Among 14 crystals that contain iron, the aim was to find one with a density of 3.89 g/cm³, within 0.20 g/cm³. Each candidate was calculated separately with PBE in SIESTA.

The following table lists the candidates with their mean atomic mass, which did not need to be calculated.

\begin{tabular}{lr}
\hline
candidate & mean atomic mass (u) \\
\hline
Fe3Pt (Cu3Au type) & 90.7 \\
SrFe2As2 (I4/mmm) & 69.8 \\
Cr4CdFeS8 (F-43m) & 45.2 \\
Ba2FeSnO6 (Pmmm) & 54.5 \\
CsFeNiAs2 (I-4m2) & 79.5 \\
MnFeNiPt (Pmmm) & 91.1 \\
MnFeNi3Pt3 (P4mm) & 109.0 \\
FeNi2Pt (Pmm2) & 92.1 \\
Fe2CoPt (Cmmm) & 91.4 \\
Fe3Pd (Cu3Au type) & 68.5 \\
MnFeNi2 (Pmmm) & 57.0 \\
Ba2TaFeO6 (P4/mmm) & 60.7 \\
FeCoPd (Pmm2) & 73.7 \\
Hf6FeSb2 (P-62m) & 152.3 \\
\hline
\end{tabular}

Earlier results showed a trend for crystals that contain iron: those with a higher mean atomic mass mostly had a higher density. This guided which candidate was tried. The first candidate was Ba2TaFeO6, with a calculated density of 7.33 g/cm³. This was too high, so a crystal with a lower mean atomic mass was chosen next: Cr4CdFeS8, whose mean atomic mass was 45.2 u. It gave 3.98 g/cm³. This matched the target of 3.89 g/cm³, and the search was stopped.